**Locating a required density among crystals that contain sulfur**

This experiment searches 11 crystals that contain sulfur for a density of 7.4 g/cm³, with a tolerance of 0.2 g/cm³. The density of each candidate is obtained separately with PBE+D3(BJ) in VASP.

Below is the known mean atomic mass of every candidate.

| candidate | structure | mean atomic mass (u) |
|---|---|---|
| Zn3In2S6 | P3m1 | 56.19 |
| Hf2Sn2Te3Se2S3 | Pm | 102.61 |
| Mo3SeS5 | Cm | 58.57 |
| ScBi2SbS6 | R3m | 77.70 |
| NbWMo2S8 | Pmm2 | 60.43 |
| MgZn3Se2S2 | P3m1 | 55.31 |
| Zr2Pt2Se7S | P3m1 | 96.46 |
| VCrS4 | P-6m2 | 38.53 |
| TaWS4 | P-3m1 | 82.17 |
| ReSeS | P-1 | 99.08 |
| W4Se7S | Pm | 110.02 |

Earlier results for crystals that contain sulfur show that those with a higher mean atomic mass mostly have a higher density. This guides the choice of candidates.

Zn3In2S6 is calculated first, giving a density of 4.4 g/cm³.

The result falls short of the target. The next candidate therefore has a higher mean atomic mass: Zr2Pt2Se7S (96.46 u), which gives 7.3 g/cm³.

This crystal is therefore the one sought, and no further candidates are examined.